We looked for the pressure that brings the density of CsPbI2Br (P4/mmm) to 5.08 g/cm³, with a tolerance of 0.04 g/cm³, using PBEsol in Quantum ESPRESSO. Only the settings 0, 1, 2 and 4 GPa were possible for the runs.

We started at 0 GPa and got 4.87 g/cm³. Our current value is too low. From physics we expect that pressure raises the density. Following that, we chose 2 GPa, and it gave 5.31 g/cm³.

The linear estimate from the last two runs is about 1.0 GPa. We used 1 GPa, the nearest available setting, which gives 5.10 g/cm³. This meets the target of 5.08 g/cm³ within the tolerance, which ends the search.